# Biaxial strain in its plane required for a given electron affinity of Sb2Te2Se (single layer)

For Sb2Te2Se (single layer), the biaxial strain in its plane is adjusted until the calculated electron affinity lies within 0.01 eV of 4.39 eV. All runs use HSE06@PBE in GPAW. The geometries were taken from a prior relaxation with PBE. Calculations are available only at the following settings: -0.5, 0, +0.5 and +1 %.

At 0 % the calculation yields 4.21 eV. Since the result lies below the target and one run fixes no direction, a further run is made at +0.5 %. It yields 4.30 eV.

From the last two runs a linear estimate gives about +1.00 %, so the next run is at +1 %, the nearest setting to it. It returns 4.39 eV. The result lies within the tolerance, so the search ends here.